This entry looks for the pressure at which ZnSnO2 (P4mm) has a minimum direct gap of 3.1 eV, within 0.1 eV. The runs use GLLB-SC in GPAW. Structures were relaxed beforehand with rev-vdW-DF2. Runs are available only at 0, 1.5, 3 and 6 GPa.

The first calculation is done at 3 GPa. It gives 2.6 eV. This is too low. One run does not show which way to go, so a second run is made at 6 GPa. It gives 2.2 eV.

A straight line through the last two runs reaches the target at about -0.8 GPa. The nearest available setting is 0 GPa. It gives 3.1 eV. The search ends here, after three runs. The result is within the tolerance.